Searching among films with (010) faces that contain phosphorus for a crystal with a chosen work function

The question here is which of 11 films with (010) faces that contain phosphorus has a work function of 2.9 eV, within 0.1 eV. The work function is calculated for one candidate at a time with PBE in Quantum ESPRESSO. The table below lists the mean nearest-neighbour distance of each candidate, as known from earlier calculations.

| candidate | crystal structure | film | mean nearest-neighbour distance (Å) |
|---|---|---|---|
| Zr2CoP(010) | P2_1/m | 5.5 Å | 2.430 |
| CoWP(010) | Pnma | 3.8 Å | 2.296 |
| TaNbP2(010) | Cm | 6.7 Å | 2.464 |
| Cr2AsP(010) | – | 7 Å, P at the surface | 2.384 |
| Ta2AsP(010) | Imm2 | 8.5 Å | 2.534 |
| WP2(010) | Cmc2_1 | 22.4 Å | 2.286 |
| Cs2ZrAsP(010) | Immm | 10.7 Å | 2.944 |
| TaVP2(010) | Imm2 | 8.2 Å | 2.411 |
| MoP2(010) | Cmc2_1 | 16.8 Å | 2.280 |
| B3PN2(010) | Cm | 8.0 Å | 1.483 |
| Nb2AsP(010) | Pc | 4.8 Å | 2.534 |

Since, among films with (010) faces that contain phosphorus, the work function has mostly been smaller where the mean nearest-neighbour distance is larger, the workflow takes this into account when choosing the next candidate. Starting the search, Nb2AsP(010) is calculated first and gives 4.6 eV. Since the result lies above the target, a crystal with a larger mean nearest-neighbour distance is taken next: Cs2ZrAsP(010), at 2.944 Å, which gives 2.8 eV. With this value the crystal meets the requirement, and no further candidates need to be calculated.